## Matching a required substitution energy within a set of indium-doped crystals

Among 12 indium-doped crystals, one with a substitution energy of 0.32 eV (within 0.07 eV) is sought. Candidates are calculated one after the other with PET-OMat-S in UPET 0.3.1. For each candidate, change in volume per atom is already known from earlier calculations and is listed here:

| candidate | crystal structure | defect | change in volume (%) |
|---|---|---|---|
| ZrHfTi2Si4 | P-1 | In-doped, cell of 32 atoms | 2.06 |
| Cu2SiS3 | Cc | In-doped, cell of 36 atoms | 2.42 |
| AuPt | P4/mmm | In-doped, cell of 24 atoms | 0.69 |
| CaNiGe | P4/nmm | In-doped, cell of 24 atoms | 2.58 |
| Ge | P6_3/mmc | In-doped, −2% biaxial strain in the (0001) plane, cell of 36 atoms | 0.72 |
| Zn2HgS3 | P6_3mc | In-doped, cell of 36 atoms | 0.10 |
| Ga2CdGeN4 | I-4 | In-doped, +1.5% biaxial strain in the (001) plane, cell of 32 atoms | 0.13 |
| Cd4Se3S | P-43m | In-doped, cell of 32 atoms | 0.51 |
| Fe3Sn | Fm-3m | In-doped, cell of 32 atoms | 0.36 |
| CdSnPb4Te6 | P-3m1 | In-doped, cell of 36 atoms | −0.67 |
| Si3Ge12Sn | Pm | In-doped, cell of 32 atoms | 1.37 |
| Li2Mg2BiAs | P-4m2 | In-doped, cell of 24 atoms | 1.91 |

Previous results on indium-doped crystals were used as a guide. For these, a larger change in volume per atom has mostly been accompanied by a higher substitution energy.

The first candidate is In-doped Ge, for which a substitution energy of 0.80 eV is obtained.

The value is too high. A candidate with a smaller change in volume per atom, In-doped Ga2CdGeN4 at 0.13 %, was calculated next and yields −0.31 eV.

A linear estimate from the last two results places the target near a change in volume per atom of 0.46 %. The closest remaining candidate is In-doped Cd4Se3S, at 0.51 %, which gives 0.34 eV.

The result lies within tolerance, so this is the crystal being searched for.